**Crystals that contain indium screened for a target band gap**

Which of 10 crystals that contain indium has a band gap of 2.67 eV, within 0.06 eV? The band gap is calculated for one candidate at a time, with PBE in FLEUR. Before the present calculations, all structures were relaxed with PBEsol. Each candidate's mean atomic mass is available beforehand and is shown in the table.

```
candidate    structure  mean atomic mass (u)
Al2GaInN4       P4/mmm                  36.8
ScInN2            P2/m                  46.9
InCdPtPb         F-43m                 157.4
YSc2InN4          Pmm2                  43.7
InCuAu2           Pmmm                 143.1
Ti12GaIn2Sn      P-6m2                  62.0
In7Au4Sb          Amm2                 142.8
Y2AlInN4          P3m1                  47.0
InNi           WC type                  86.8
Al3InN4           Pmmm                  31.5
```

Earlier results for crystals that contain indium show that those with a higher mean atomic mass mostly have a smaller band gap. This guides the choice of the next candidate. The calculation for Al2GaInN4, the first candidate, yields 1.22 eV. Since the value lies below the target, Al3InN4 follows, with its lower mean atomic mass of 31.5 u. It yields 2.64 eV. This crystal is therefore the one that was sought, and the search ends here.